For SiGe2C (P3m1), the aim is a lattice parameter c of 11.9772 Å, within 0.0100 Å. The question is what pressure gets there, and GFN1-xTB calculations in tblite answer it. Here the choice is restricted: a run can be set up at 0, 4, 8, 12 and 16 GPa, but nowhere else.

A first calculation is made at 0 GPa. It returns 12.0512 Å.

It is well established that pressure usually shortens the lattice parameters. Given that the current value is too high, 4 GPa is the natural next choice, and it yields 11.9748 Å.

Close enough: the search is complete.